Goal: which of 12 crystals that contain molybdenum has a mean nearest-neighbour distance of 2.5265 Å, within 0.0300 Å? Mean nearest-neighbour distance calculated one candidate at a time, with rev-vdW-DF2 in VASP.

Mean atomic mass is already known for every candidate. Listed below.

<table>
<tr><th>candidate</th><th>mean atomic mass (u)</th></tr>
<tr><td>ReMoO6 (Amm2)</td><td>47.3</td></tr>
<tr><td>ZrMoN2 (P-6)</td><td>53.8</td></tr>
<tr><td>PtMoSnSe6 (R3)</td><td>98.2</td></tr>
<tr><td>MoSn2Se6 (C2/m)</td><td>89.7</td></tr>
<tr><td>MoTeSe (C2/m)</td><td>100.8</td></tr>
<tr><td>Mo4Te3SeS4 (P3m1)</td><td>81.2</td></tr>
<tr><td>Mo4Se7S (R3m)</td><td>80.7</td></tr>
<tr><td>WMoSe4 (Cc)</td><td>99.3</td></tr>
<tr><td>WMoO6 (P2_1/m)</td><td>47.0</td></tr>
<tr><td>W2Mo2Te6SeS (Cm)</td><td>119.7</td></tr>
<tr><td>TaMo3Se4S4 (P3m1)</td><td>76.1</td></tr>
<tr><td>WMo3S8 (Imm2)</td><td>60.7</td></tr>
</table>

Earlier results on crystals that contain molybdenum: mean atomic mass and mean nearest-neighbour distance mostly rise together. A higher mean atomic mass usually means a larger mean nearest-neighbour distance. This guides which candidate to try.

Run 1 is ReMoO6. Its mean nearest-neighbour distance comes out at 1.8112 Å. Too low a result points to a higher mean atomic mass, and MoTeSe, at 100.8 u, is calculated next, yielding 2.6019 Å. Linear estimate for mean atomic mass: 95.7 u. PtMoSnSe6 is closest among those left, with 98.2 u. Value 2.5616 Å. Too high. Next comes MoSn2Se6, whose mean atomic mass is lower at 89.7 u. Its result is 2.6222 Å. MoSn2Se6 moved away from the target, against the rule of thumb. So mean atomic mass is not all that counts. Search continues. Over target, so lower mean atomic mass next. Candidate Mo4Te3SeS4, mean atomic mass 81.2 u. Result: 2.5107 Å. That matches the target of 2.5265 Å. This is the crystal we looked for.